The question here is at which biaxial strain in the (001) plane the volume per atom of ThSbTe (P4/nmm) reaches 30.85 Å³, within 0.03 Å³, and we answer it with r2SCAN calculations in VASP 6.6.1. What we have to work with is a fixed set of settings, namely 0, +0.5, +1 and +1.5 %.

The first run is at +0.5 %, and it comes out at 30.47 Å³.

What we have so far is too low. Physics helps here: stretching a crystal usually gives it more volume. Following that, the next setting is +1 %, and it gives 30.65 Å³.

The linear estimate from the last two runs is about +1.56 %. We take +1.5 %, as close as we can get, which gives 30.84 Å³.

This lands close enough to 30.85 Å³, so we are done after three runs.